Strain along [100] under uniaxial stress as a control on the density of Zr3HfSe8 (C2/m)

Using r2SCAN in VASP 6.6.1, we look for the strain along [100] under uniaxial stress that brings the density of Zr3HfSe8 (C2/m) to 5.69 g/cm³, allowing a tolerance of 0.01 g/cm³. It should be kept in mind that the calculations were restricted to -1.2, 0, +1.2 and +2.4 %.

At 0 %, the initial run returns 5.75 g/cm³.

The current value is too high, and the physics offers a clear guide here: stretching a crystal usually lowers its density. Following this, the search turns to +1.2 %, where the value is 5.71 g/cm³.

The value approached the target but did not reach it. Moving on to +2.4 %, the result is 5.66 g/cm³.

No available setting meets the target of 5.69 g/cm³ within the tolerance. The results for the neighbouring settings +1.2 % and +2.4 % bracket it, but both miss. Of the two, +1.2 % comes closest, giving 5.71 g/cm³, and linear interpolation places the target at roughly +1.7 %.